### The biaxial strain in the (111) plane at which LiCl (rock salt) reaches the wanted minimum direct gap

To find the biaxial strain in the (111) plane that gives LiCl (rock salt) a minimum direct gap of 7.70 eV (within 0.02 eV), I ran Quantum ESPRESSO 7.5 with HSE06 at several settings. I didn't relax the structures with the method used here. They had been relaxed with PBEsol beforehand. We can only run it at 0, +1, +2 and +3 %.

The starting point was 0 %, which gave 7.85 eV. The value from the first run was too high, and that run already used an extreme setting. So the search can only go one way. +1 % comes next and gives 7.69 eV. This lies within the tolerance of the target. The search took two runs.